The biaxial strain in the (001) plane at which the volume per atom of MgZn2O3 (I-4m2) reaches 11.856 Å³, within 0.005 Å³, is sought by calculations with rigid-ion Morse in LAMMPS. No settings other than -2.4, -1.2, 0, +1.2 and +2.4 % were considered in the runs.

The search is started at 0 %, which gives 11.806 Å³.

So far the value is too low. +2.4 % is tried next, since stretching a crystal usually gives it more volume. It gives 11.856 Å³. The target is thus met within the tolerance after two runs.